## Tuning the volume per atom of Co2RuSi6 (P-3m1) by pressure

The aim was to find the pressure at which the volume per atom of Co2RuSi6 (P-3m1) reached 12.422 Å³, within 0.060 Å³. This was done with PET-OMat-S calculations in UPET. The calculations were restricted to the settings 0, 5, 10 and 20 GPa, and no other values were accessible.

The first run, at 10 GPa, gave 12.946 Å³.

The result up to this point had been too high. As pressure lowers the volume per atom, 20 GPa lay on the side that should correct this, and it gave 12.382 Å³.

This met the target within the tolerance, which concluded the search.

Interpolating between the runs, exactly 12.422 Å³ would have been reached at about 19.29 GPa.